The question is at which thickness of a film with (110) faces the band gap of CdSe (zinc blende) reaches 2.147 eV, within 0.030 eV. I answer it with MS2 calculations in VASP. Before these calculations, I had relaxed the crystal structures with r2SCAN. The protocol allows runs at 4.4, 6.6, 8.8 and 11 Å and at no other settings.

The first run, at 11 Å, gives 1.528 eV. 6.6 Å is my second choice: the first run sat at one end of the available settings and returned a value that was too low, so the remaining options all lie on one side. The run with 6.6 Å gives 1.748 eV.

The direction was right, but the step too short. At 4.4 Å, further on, the result is 2.136 eV. With this the target is met, and I close the search after three runs.